**Finding the pressure that gives ZrHfO4 (Pc) a chosen lattice parameter c**

For ZrHfO4 (Pc), which pressure gives a lattice parameter c of 5.2333 Å? Within 0.0100 Å is close enough. Calculations with PBE in CP2K will tell. The available settings are 0, 2.5, 5, 7.5 and 10 GPa. No others can be run.

The first run is at 10 GPa. It gives 5.1290 Å. So far the value is too low. Since pressure usually shortens the lattice parameters, the search moves to 5 GPa. The result is 5.2360 Å.

This is within the tolerance, so the search ends. For a more precise answer, interpolate between the runs. Exactly 5.2333 Å corresponds to about 5.13 GPa.